## Matching a target density of states near the Fermi level within a set of crystals of space group P2/m

This section searches 12 crystals of space group P2/m for a density of states near the Fermi level of 0.35 states/eV per atom within 0.04 states/eV per atom. Each candidate is calculated in turn with PBEsol in GPAW.

The following table shows the mean nearest-neighbour distance of each candidate, taken from earlier calculations.

```json
[
  {"candidate": "CoCuPt2", "mean nearest-neighbour distance (Å)": 2.621},
  {"candidate": "MnCr3S4", "mean nearest-neighbour distance (Å)": 2.371},
  {"candidate": "Ag3PdSn4", "mean nearest-neighbour distance (Å)": 2.750},
  {"candidate": "ZrHf2TiN4", "mean nearest-neighbour distance (Å)": 2.217},
  {"candidate": "HfCrMo2", "mean nearest-neighbour distance (Å)": 2.650},
  {"candidate": "Ti3W", "mean nearest-neighbour distance (Å)": 2.678},
  {"candidate": "FeCo2Pd", "mean nearest-neighbour distance (Å)": 2.553},
  {"candidate": "SrZn2N2", "mean nearest-neighbour distance (Å)": 2.082},
  {"candidate": "TiNbMo2", "mean nearest-neighbour distance (Å)": 2.701},
  {"candidate": "ScCrMo2", "mean nearest-neighbour distance (Å)": 2.645},
  {"candidate": "NiAgSe2S2", "mean nearest-neighbour distance (Å)": 2.317},
  {"candidate": "MnMoB8", "mean nearest-neighbour distance (Å)": 1.819}
]
```

The choice follows a trend from earlier results for crystals of space group P2/m: where the mean nearest-neighbour distance is larger, the density of states near the Fermi level is mostly higher as well. For the first candidate, SrZn2N2, the calculation yields 0.21 states/eV per atom. To bring the result up, we take a crystal with a larger mean nearest-neighbour distance, namely NiAgSe2S2 at 2.317 Å. Its result is 0.53 states/eV per atom. From a linear estimate through the last two results, the target lies at a mean nearest-neighbour distance of about 2.185 Å. The closest remaining crystal, ZrHf2TiN4 (2.217 Å), gives 0.36 states/eV per atom. This crystal meets the target of 0.35 states/eV per atom, and the search stops.